At which biaxial strain in the (001) plane does the in-plane stress of MnIr (P4/mmm) reach 4.253 GPa, within 1.000 GPa? Calculations with PBEsol in VASP answer this. The available settings are -2.4, -1.2, +1.2 and +2.4 %, and no other values can be run.

Starting at -1.2 %, we obtain -5.516 GPa. It is known that more stretching needs more tensile stress. Since the value so far is too low, this points the search toward +1.2 %, and that setting gives 4.872 GPa.

That result is close enough to 4.253 GPa, and the search stops after two runs. Interpolated between the runs, the value would equal 4.253 GPa at about +1.06 %.